Matching a required refractive index within a set of crystals that contain aluminium

This search looked for a crystal among 9 crystals that contain aluminium whose refractive index was 2.94 to within 0.04. Each candidate was calculated separately with PBEsol in the unnamed code. Values of minimum direct gap for each candidate, taken from earlier calculations, were as follows.

| candidate | minimum direct gap (eV) |
|---|---|
| YAlO3 (Pnma) | 5.70 |
| AlAgSiS4 (I-4) | 2.99 |
| YAlO3 (P6_3/mmc) | 3.94 |
| BeAl2SiN4 (I-42m) | 3.28 |
| ScAl2N3 (P6_3mc) | 3.19 |
| Al2O3 (R-3) | 5.84 |
| BaHfAl2O6 (R32) | 3.25 |
| AlB5As2P4 (Cm) | 1.33 |
| LiAlTe2 (I-42d) | 2.25 |

Earlier results for crystals that contain aluminium showed that those with a larger minimum direct gap mostly had a lower refractive index. This guided the choice of candidates.

The first calculation, for BaHfAl2O6, gave 2.18. Being too low, the value called for a crystal with a smaller minimum direct gap. AlB5As2P4, at 1.33 eV, was chosen and gave 3.20. The last two results, joined by a straight line, suggested a minimum direct gap of about 1.82 eV. The next run was therefore for LiAlTe2, at 2.25 eV, and gave 2.51. The search ended without a match. Based on the results so far and the rule that guided the search, the wanted crystal was expected to have a minimum direct gap between 1.33 eV and 2.25 eV, but none of the untried candidates fell in that range. The closest result was that of AlB5As2P4, at 3.20.